The question was which of 11 crystals that contain fluorine comes to a volume per atom of 11.861 Å³, within 0.200 Å³. I calculated the volume per atom one candidate at a time with PBE+U in SIESTA. For every candidate the mean atomic mass was already available, as the table below shows.

| candidate | mean atomic mass (u) |
|---|---|
| CsMnF3 (cubic perovskite) | 49 |
| Cs2NaBiF6 (Fm-3m) | 61 |
| HfNiF6 (Fm-3m) | 44 |
| ZrNF (half-Heusler) | 41 |
| KNaCoF4 (I4mm) | 28 |
| Cs2NaFeF6 (Fm-3m) | 46 |
| LiCoF4 (I4_1/amd) | 24 |
| LiMnF4 (I4_1/amd) | 23 |
| LiCrF4 (I4_1/amd) | 22 |
| CsMgF3 (cubic perovskite) | 43 |
| NbCrF6 (I4/mmm) | 32 |

In earlier results for crystals that contain fluorine, the ones with a higher mean atomic mass mostly have a larger volume per atom too, so I picked candidates with that in mind.

My first choice was CsMnF3, and its volume per atom turned out to be 16.686 Å³. This was too high, which called for a lower mean atomic mass. I chose KNaCoF4 at 28 u, and the result was 15.185 Å³. Being too high, the result pointed to a crystal with a lower mean atomic mass. That was LiCrF4, at 22 u, with a result of 11.483 Å³. A linear estimate from the last two results gives a mean atomic mass of roughly 23 u, so I took LiMnF4, the nearest of those left at 23 u, and got 11.813 Å³. This is therefore the crystal the search was meant to find, reached after four runs.